We look for a band gap of 5.27 eV, within 0.10 eV, among 13 crystals of four elements. Each candidate gets its own PBE0 calculation in VASP 6.6.1. Structure relaxation was done separately, with r2SCAN.

For guidance, here is the known mean atomic mass of each candidate:

| candidate | structure | mean atomic mass (u) |
|---|---|---|
| Sr3HfTiO7 | I4mm | 50 |
| Ti4PdPt3Sn4 | P-43m | 113 |
| CuSiBiS | R3m | 83 |
| CdSiSbAs | I2_12_12_1 | 84 |
| Ba2HfTiO6 | Amm2 | 60 |
| ScGaIn2O6 | R3 | 44 |
| Y4HfTi3O14 | R-3m | 41 |
| Sr2TiSnO6 | Pmm2 | 44 |
| Cd2HgTe2Se | Imm2 | 127 |
| Sr2HfPbO6 | Pmm2 | 66 |
| Sr2SnPbO6 | Fm-3m | 60 |
| AlInCd2O5 | P6_3/mmc | 50 |
| MgZn2CdO4 | P1 | 41 |

Earlier work on crystals of four elements links mean atomic mass to band gap. A higher mean atomic mass mostly comes with a smaller band gap. The choice of candidates follows this. We start with AlInCd2O5, which gives 2.39 eV. Since the result is too low, the next choice is Y4HfTi3O14, with a lower mean atomic mass of 41 u. The calculation gives 5.33 eV. This crystal is the one we were looking for. The search ends after two runs.